**A target density for ReMoTe2S2 (Imm2): search over the biaxial strain in the (001) plane**

The task is set for ReMoTe2S2 (Imm2). At which biaxial strain in the (001) plane does its density come to 7.29 g/cm³, within 0.01 g/cm³? Calculations with SevenNet-0 in SevenNet 0.13.0 are used to answer this. The runs are limited to -1.6, -0.8, 0, +0.8 and +1.6 %.

First, +0.8 % is tried. It gives 7.21 g/cm³. The present value is too low. The side to search is set by a known relation: stretching a crystal usually lowers its density. Accordingly 0 % is used. It yields 7.25 g/cm³. The target is placed at about -0.80 % by a straight line through the last two runs. The run at -0.8 %, the nearest setting, gives 7.29 g/cm³. This is within the tolerance, and the search ends.